Setting the volume per atom of SrRuO3 (I4/mcm): a search over strain along [001] under uniaxial stress

Calculations with PBE in VASP determine the strain along [001] under uniaxial stress at which SrRuO3 (I4/mcm) has a volume per atom of 12.53 Å³, to within 0.01 Å³. The available settings are limited to 0, +1, +2 and +3 %.

Starting at +3 %, the calculation gives 12.57 Å³. The value is too high. Since stretching a crystal usually gives it more volume, the next setting is +2 %, which gives 12.53 Å³. This is within tolerance. The search ends.